At which share of O replaced by N does the lattice parameter b of SrRuO3 (Cmcm) come to 10.147 Å, within 0.010 Å? This is found out here by a series of calculations with PET-OMAD-S, carried out in UPET 0.3.1. Runs are restricted to a fixed set of settings, namely 0, 5.56, 8.33 and 16.67 %.

To begin with, a calculation is made at 0 %. It gives 9.939 Å. The first run was made at an end of the range, and the value obtained was too low. Only the settings on one side therefore remain, so 5.56 % is tried next. It gives 10.018 Å.

A linear estimate from the last two runs puts the target at about 14.6 %. Since the nearest setting that can be used is 16.67 %, the next run is made there. It gives 10.151 Å. The difference from the target, 10.147 Å, is now within the tolerance, so the search can be ended.